Search among arsenic-doped crystals for a given gap between filled and empty levels

Goal: find one of 8 arsenic-doped crystals with a gap between filled and empty levels of 1.0 eV, within 0.1 eV. Candidates are calculated one by one with HSE06 in the unnamed plane-wave code.

For each candidate, the distance to the site's neighbours is known from earlier calculations. The table shows these values.

<table>
<tr><th>candidate</th><th>crystal structure</th><th>defect</th><th>mean distance to neighbours (Å)</th></tr>
<tr><td>ZnAg2GeSe4</td><td>I-4</td><td>As-doped, cell of 32 atoms</td><td>2.51</td></tr>
<tr><td>Ba3ZnN2O</td><td>P4/mmm</td><td>As-doped, cell of 28 atoms</td><td>2.19</td></tr>
<tr><td>CaP</td><td>P-62m</td><td>As-doped, cell of 72 atoms</td><td>2.42</td></tr>
<tr><td>ZnGa2O4</td><td>spinel</td><td>As-doped, cell of 28 atoms</td><td>2.12</td></tr>
<tr><td>ZnAlNO</td><td>Pca2_1</td><td>As-doped, cell of 32 atoms</td><td>2.29</td></tr>
<tr><td>Mg2PN3</td><td>Cmc2_1</td><td>As-doped, cell of 36 atoms</td><td>2.16</td></tr>
<tr><td>Al6Ge5</td><td>R-3c</td><td>As-doped, cell of 66 atoms</td><td>2.65</td></tr>
<tr><td>ZnAl2O4</td><td>spinel</td><td>As-doped, cell of 28 atoms</td><td>2.12</td></tr>
</table>

For arsenic-doped crystals, earlier results link the two properties. Those with a larger distance to the site's neighbours mostly have a smaller gap between filled and empty levels. The next candidate is chosen on this basis.

First we calculate As-doped Al6Ge5. The gap between filled and empty levels is 0.0 eV.

This is too low. So a crystal with a smaller distance to the site's neighbours is next: As-doped ZnAg2GeSe4, with 2.51 Å. It gives 0.7 eV.

The last two results give a linear estimate: a distance to the site's neighbours of about 2.45 Å. Of the candidates left, As-doped CaP is closest, at 2.42 Å. It gives 1.0 eV.

This crystal meets the target of 1.0 eV. The search ends here.